Finding a crystal with a given density of states near the Fermi level among crystals that contain germanium

Among 12 crystals that contain germanium, one with a density of states near the Fermi level of 0.300 states/eV per atom to within 0.010 states/eV per atom was sought. Candidates were calculated one at a time with HSE06 in the unnamed code. All crystal structures were relaxed beforehand with r2SCAN.

For each candidate, the known mean atomic mass is given in the following table.

| candidate | mean atomic mass (u) |
|---|---|
| Ti3MoGe2 (P-3m1) | 64.14 |
| NiPdGe2 (P2_1/m) | 77.59 |
| Ti3WSi2Ge2 (Pmmm) | 66.11 |
| Ti3TaSi2Ge2 (Pmmm) | 65.75 |
| Ti3NbSi2Ge2 (Pmmm) | 54.74 |
| Ti3VSi2Ge2 (Pmmm) | 49.50 |
| TaGe2 (P6_222) | 108.74 |
| Ge2Sn3 (Cm) | 100.28 |
| YPd2Ge2 (I4/mmm) | 89.40 |
| SiGe2Pb3 (P3m1) | 132.49 |
| WMoSi2Ge2 (Amm2) | 80.20 |
| GeSn3 (I-42d) | 107.19 |

For crystals that contain germanium, earlier results indicate that the density of states near the Fermi level is mostly lower where the mean atomic mass is higher. This relation was used to choose candidates.

For Ti3MoGe2, the first candidate, the result is 0.541 states/eV per atom. Too high. A crystal with a higher mean atomic mass is chosen, GeSn3 (107.19 u), and gives 0.420 states/eV per atom. The value lies above the target. The search therefore moves to SiGe2Pb3, whose mean atomic mass of 132.49 u is higher, and obtains 0.085 states/eV per atom. A linear estimate from the last two results places the target near a mean atomic mass of 116.25 u, so TaGe2, at 108.74 u the closest among those left, is calculated next. It yields 0.306 states/eV per atom. The search thus ends with this crystal, which meets the target within the tolerance.